We looked for the biaxial strain in the (010) plane at which Zn2AsO5 (P-1) has a volume per atom of 12.38 Å³, to within 0.01 Å³, using r2SCAN in VASP. Only the settings -0.5, 0, +0.5 and +1 % were available for the runs.

At 0 %, the first calculation gave 12.24 Å³. Because stretching a crystal usually gives it more volume and the last result was too low, the next setting followed directly: +0.5 %. Its run gave 12.31 Å³. Drawing a straight line through the last two results put the target near +1.00 %. The closest setting we could use was +1 %. It gave 12.38 Å³. With that, the target was met and the search was closed.